Finding the pressure that gives Mg3BiAs2P (P-6m2) a target mean nearest-neighbour distance

For Mg3BiAs2P (P-6m2), find the pressure that gives a mean nearest-neighbour distance of 2.530 Å, to within 0.001 Å. You compute each setting with PET-OMAD-S+D3(BJ) in UPET 0.3.1. Only the settings 0, 0.5, 1, 1.5 and 2 GPa are available for runs.

You start at 0 GPa and obtain 2.553 Å. The current value is too high. From physics we know that pressure usually brings the atoms closer together, so 0.5 GPa is the sensible next choice. It yields 2.546 Å. The last two runs, joined by a straight line, suggest about 1.64 GPa. The closest available choice is 1.5 GPa, and it yields 2.535 Å. A straight line through the two latest points meets the target at roughly 1.95 GPa. At 2 GPa, the nearest setting, the result is 2.530 Å. With this result the search is complete.